The task is to find the pressure at which H4C8N (P-1) has a band gap of 1.100 eV, allowing a deviation of 0.020 eV. To do so, we perform calculations with rVV10 in the unnamed plane-wave code. In the present case, a calculation can be run at 0, 1, 2, 3 and 4 GPa only.

The first run, at 2 GPa, gives 1.174 eV. So far the result is too high. To find out which direction lowers it, we try 3 GPa and obtain 1.111 eV. Since this value is close enough to the target of 1.100 eV, the search is complete. It took two runs.